I looked for the strain along [110] under uniaxial stress at which the maximum zone-centre phonon frequency without LO shift of VAl3 (I4/mmm) comes to 420.4 cm⁻¹, within 2.0 cm⁻¹, using PBEsol in VASP. Runs are possible only at -2.4, -1.6, -0.8 and 0 %.

I started at 0 %, which gives 391.9 cm⁻¹. With the first run at the limit of the range giving a value that was too low, every remaining setting lies on one side of it. Next in line was −1.6 %, which gave 420.4 cm⁻¹. This lies within the tolerance of the target, which ends the search.